Using HSE06@PBE in GPAW 26.7.0, we calculate the band gap of candidates from a set of 15 crystals of space group Cmcm, one at a time, until one lies within 0.20 eV of 1.44 eV. Structure relaxation was done beforehand, using PBEsol. Before starting, here is the mean atomic mass of every candidate, taken as known.

```
candidate  mean atomic mass (u)
LaAlO3                       43
NaNbO3                       33
Y3NbO7                       43
SrBiIO2                      91
SrCaZnN2                     44
MgSO4                        20
MgSeO4                       28
LaY2NbO7                     47
K2AuAs                       88
InI                         121
InCl                         75
Ta3N5                        77
MgTeO4                       36
Ca4SbPO                      47
ZnSi2O5                      25
```

Earlier results for crystals of space group Cmcm show that those with a higher mean atomic mass mostly have a smaller band gap. We use this to guide the choice. The first candidate is ZnSi2O5, and its band gap comes out as 5.62 eV. The value is above the target, so we go to a higher mean atomic mass. K2AuAs, with 88 u, gives 1.53 eV. This crystal meets the target of 1.44 eV within the tolerance, so we stop after two runs.